A crystal with a band gap of 2.6 eV (tolerance 0.1 eV) is sought among 11 crystals of two elements. Each candidate is calculated in turn, using HSE06+D3(BJ) in VASP. Relaxation of the structures had been done with r2SCAN+D3(BJ) in advance.

The mean atomic mass, already known, is listed for each candidate:

| candidate | mean atomic mass (u) |
|---|---|
| As2S3 (Pnma) | 49.20 |
| WSe2 (R3m) | 113.93 |
| GaTe (NiAs type) | 98.66 |
| ZrS2 (P6_3/mmc) | 51.78 |
| InS (P-6m2) | 73.44 |
| C5Cl4 (P2_1/c) | 22.43 |
| TaSe2 (R3m) | 112.96 |
| GeS2 (P4_2/nmc) | 45.58 |
| SiO2 (CdI2 type) | 20.03 |
| As2Te3 (Pnma) | 106.53 |
| TaSe2 (R-3m) | 112.96 |

For crystals of two elements, a higher mean atomic mass has mostly been found together with a smaller band gap in earlier results. The next candidate was selected on this basis. The search begins with As2Te3, which gives 0.5 eV. The value falls short of the target. A lower mean atomic mass is chosen, that of ZrS2 (51.78 u), giving 0.8 eV. Since the result is too low, C5Cl4 follows, its mean atomic mass being lower at 22.43 u. It gives 3.0 eV. The value exceeds the target. A higher mean atomic mass is chosen, that of GeS2 (45.58 u), giving 2.4 eV. Closest result so far: 2.4 eV, for GeS2. By the guiding rule and the computed values, the wanted mean atomic mass should fall between 22.43 u and 45.58 u. No untried candidate is found there, so the search toward 2.6 eV is closed after four runs.